This brief records a search for the biaxial strain in the (0001) plane that brings the mean nearest-neighbour distance of MgCdSeS (P3m1) to 2.508 Å, to within 0.001 Å, using revTPSS as implemented in VASP. Results can be obtained at -0.75, 0, +0.75 and +1.5 %. Intermediate or additional settings are not available.

A first calculation is made at 0 %, with the result 2.514 Å. At this stage the result is too high. It is known that stretching a crystal usually moves its atoms apart. The search therefore moves to -0.75 %, where the value is 2.509 Å. The value is sufficiently close to the target of 2.508 Å, and the search is complete after two runs.